Among 13 point defects in crystals that contain antimony, one with a maximum gap near the Fermi level of 1.160 eV (tolerance 0.020 eV) is sought. Candidates are calculated one by one using PBE+D3(BJ) in the unnamed code.

The candidates and their changes in volume per atom, as obtained in earlier calculations, are listed here.

| candidate | crystal structure | defect | change in volume (%) |
|---|---|---|---|
| Sb2TeSeS | P2/m | Ge-doped, cell of 40 atoms | -1.605 |
| Bi2Sb2Te5S | Pm | As-doped, cell of 40 atoms | -0.851 |
| Sb4Te3Se3 | Pm | Ge-doped, cell of 40 atoms | -1.032 |
| ScSbTeSe2 | R3m | S-doped, cell of 35 atoms | -0.913 |
| Sb2SeSI2 | P2_1/m | 25% Pb | 2.274 |
| SnSbPS6 | R3 | Ga-doped, cell of 36 atoms | -2.108 |
| BiSb3Te3S3 | R3m | Sn-doped, cell of 30 atoms | -0.523 |
| BiSbTe2Se | Cm | Mg-doped, cell of 30 atoms | -2.154 |
| BiSb3Te4S2 | R3m | Se-doped, cell of 30 atoms | 0.677 |
| BiSb3Te5Se | R3m | N-doped, cell of 40 atoms | -1.943 |
| BiSbTeSe2 | R3m | Br-doped, cell of 35 atoms | 0.730 |
| Bi3SbTe6 | P1 | P-doped, cell of 30 atoms | -2.603 |
| BiSbSe3 | R3m | 25% Cd, −0.5% biaxial strain in the (0001) plane | -1.716 |

For point defects in crystals that contain antimony, earlier results link a larger change in volume per atom to a mostly larger maximum gap near the Fermi level. The next candidate is chosen on that basis.

First candidate: Ge-doped Sb2TeSeS. Calculated maximum gap near the Fermi level: 0.444 eV. The value falls short of the target. Next is Sb2SeSI2 with 25% Pb, which has a larger change in volume per atom (2.274 %). Result: 1.150 eV. The value agrees with 1.160 eV within tolerance, which identifies this crystal as the one being searched for.